The search covered 14 crystals that contain indium, and the aim was a band gap of 3.71 eV, within 0.20 eV. The band gap was obtained for each candidate in turn with B3LYP in VASP. The atomic positions and cells had been relaxed with PBE before the present calculations were made. For every candidate, the mean atomic mass had been known beforehand. The values are given below.

| candidate | mean atomic mass (u) |
|---|---|
| Al3InAs4 (Pm) | 61.9 |
| AlGa2In2As5 (Cm) | 77.1 |
| AlInCu2O4 (P-3m1) | 41.6 |
| Al2InN3 (Cmc2_1) | 35.1 |
| Sc2GaInO6 (P-3m1) | 37.0 |
| Sc2AlInO6 (R3) | 32.8 |
| Sc5In3N8 (Pmm2) | 42.6 |
| AlGaIn2As4 (P-42m) | 78.3 |
| Ga5In3SbAsP6 (Cm) | 67.2 |
| Sc3InN4 (Pm-3m) | 38.2 |
| In4Sb3As (Cm) | 112.4 |
| ScInO3 (R3c) | 41.6 |
| ScInCu2O4 (P-3m1) | 43.9 |
| Ga4In4Sb4As3P (P3m1) | 92.6 |

In choosing among the candidates, use was made of earlier results for crystals that contain indium: those with a higher mean atomic mass had mostly shown a smaller band gap.

A first calculation, for AlInCu2O4, gave a band gap of 2.40 eV. The value lay below the target. The next candidate therefore had a lower mean atomic mass: Sc2AlInO6, with 32.8 u, which gave 5.57 eV. A straight line through the two most recent results met the target at a mean atomic mass of about 38.0 u. Since Sc3InN4 came nearest with 38.2 u, it was taken next and gave 1.96 eV. A straight line through the last two results put the target at a mean atomic mass of about 35.6 u. Of the candidates left, Al2InN3 came nearest, at 35.1 u, and it gave 3.84 eV. This result met the target of 3.71 eV within the tolerance, so the crystal sought had been identified after four runs.